The aim is to identify, from 8 crystals that contain sodium, a crystal whose minimum direct gap equals 4.0 eV with a tolerance of 0.2 eV. Candidates are calculated one after another with optB86b-vdW in VASP. The calculations employ structures relaxed in advance with PBEsol.

Each candidate is listed below together with its mean atomic mass, which is known beforehand.

```
candidate        mean atomic mass (u)
NaAuO2 (Cmcm)                    63.0
Na6WSiO8 (P2)                    29.9
K3NaTe2O6 (P-3)                  41.0
NaN3 (C2/m)                      16.3
NaSbTe2 (P3m1)                  100.0
NaCoO2 (R-3m)                    28.5
NaAlO2 (R-3m)                    20.5
Na3InF6 (Fm-3m)                  29.8
```

Previous results for crystals that contain sodium reveal an inverse correlation: those with a higher mean atomic mass mostly exhibit a smaller minimum direct gap. This informs the order of evaluation.

The search starts with NaAlO2, yielding 5.1 eV.

With the value too high, a higher mean atomic mass is sought, and K3NaTe2O6 (41.0 u) is selected. It returns 3.9 eV.

Agreement with 4.0 eV is achieved within the tolerance, identifying this crystal as the one sought.